This search looks for a surface energy of 1.45 J/m², within 0.02 J/m², among 9 films with (111) faces. Each candidate is calculated in turn with EAM in LAMMPS 22 Jul 2025. Previous calculations provide the mean nearest-neighbour distance for all candidates. The table below collects them.

\begin{tabular}{lrrr}
\hline
candidate & crystal structure & film & mean nearest-neighbour distance (Å) \\
\hline
Ni(111) & fcc & 8.0 Å & 2.480 \\
Co3Au(111) & Cu3Au type & 8.4 Å & 2.554 \\
Fe3Ni(111) & Cu3Au type & 10.0 Å & 2.448 \\
NiAg3(111) & Cu3Au type & 6.8 Å & 2.745 \\
NiCu3(111) & Cu3Au type & 4.1 Å & 2.496 \\
Ti3Ag(111) & Cu3Au type & 4.7 Å & 2.844 \\
Al(111) & fcc & 4.7 Å & 2.864 \\
W(111) & bcc & 16.4 Å & 2.703 \\
Co3Ag(111) & Cu3Au type & 6.4 Å & 2.548 \\
\hline
\end{tabular}

The choice of candidates follows a trend in earlier results for films with (111) faces. There, a larger mean nearest-neighbour distance mostly comes with a lower surface energy.

Our first candidate, Fe3Ni(111), yields 1.62 J/m². This exceeds the target. The next candidate has a larger mean nearest-neighbour distance. We choose Ni(111), with 2.480 Å, which yields 1.44 J/m². With this result inside the tolerance, the search identifies this crystal and stops.